## Matching a target volume per atom within a set of crystals of space group R3m that contain sulfur

Among 13 crystals of space group R3m that contain sulfur, we look for one whose volume per atom comes to 21.0 Å³, with a tolerance of 0.4 Å³. We compute the volume per atom candidate by candidate, using PBEsol in the unnamed plane-wave code.

The table below lists the known mean atomic mass of each candidate.

| candidate | mean atomic mass (u) |
|---|---|
| Cd5TeSeS3 | 86 |
| Mg2Cd6Se5S3 | 76 |
| Hg2TeS | 140 |
| Mg4CdSe2S3 | 46 |
| ZnBe3SeS3 | 33 |
| CuCSN | 30 |
| ZnGaAsS | 61 |
| AlGa3Cd4As4S4 | 70 |
| Zn2Cd3Se2S3 | 72 |
| MnNiSeS | 56 |
| CrAgS2 | 56 |
| Zn4Se3S | 66 |
| Ag4Sb4Se7S | 94 |

To choose the next candidate, I rely on earlier results for crystals of space group R3m that contain sulfur: those with a higher mean atomic mass mostly have a larger volume per atom. For the first candidate, AlGa3Cd4As4S4, we obtain 23.6 Å³. Since the last value is too high, the next candidate is MnNiSeS, with a lower mean atomic mass of 56 u. We obtain 14.7 Å³. We fit a straight line to the last two results and obtain a mean atomic mass of about 66 u for the target. The closest remaining candidate, Zn4Se3S with 66 u, gives 21.5 Å³. A linear estimate from the last two results points to a mean atomic mass of about 65 u. ZnGaAsS comes closest among those left, with 61 u, and gives 21.0 Å³. That is close enough to 21.0 Å³, and the search ends with this crystal.